Goal: find one of 9 crystals that contain lithium with an electronic permittivity of 2.514, within 0.200. Candidates are calculated one by one with PBE in VASP. The following table gives the known band gap of the candidates. All values are from earlier calculations.

| candidate | structure | band gap (eV) |
|---|---|---|
| CsLiTeO4 | I-4 | 2.9 |
| LiScF4 | R-3m | 5.9 |
| LiAsO2 | R-3m | 1.0 |
| Na7LiO4 | P-43m | 2.1 |
| Li4PH | I4_1/a | 1.2 |
| Li2SnN2 | P-3m1 | 1.9 |
| LiPF6 | R-3 | 7.5 |
| LiAl5S8 | F-43m | 2.2 |
| NaLiTa2O4 | P-3m1 | 1.6 |

The search relies on a rule for crystals that contain lithium. From earlier results, those with a larger band gap mostly show a lower electronic permittivity.

First we calculate Li4PH. The electronic permittivity is 6.437.

Above the target, so we move to a larger band gap. LiPF6 has 7.5 eV and gives 1.871.

The last two results give a linear estimate: a band gap of about 6.6 eV. Of the candidates left, LiScF4 is closest, at 5.9 eV. It gives 2.492.

This crystal meets the target of 2.514. The search ends here.